Calculations with PET-MAD-S 1.6 in UPET locate the pressure at which the volume per atom of Li4AgBr5 (I4/mmm) comes to 21.0 Å³, accepting a deviation of 0.1 Å³. We compute this quantity only at 0, 0.5, 1 and 2 GPa.

At 0.5 GPa, the calculation yields 21.3 Å³.

With the current value too high, we turn to 1 GPa, because pressure lowers the volume per atom. This run yields 21.0 Å³.

This run satisfies the tolerance and completes the search.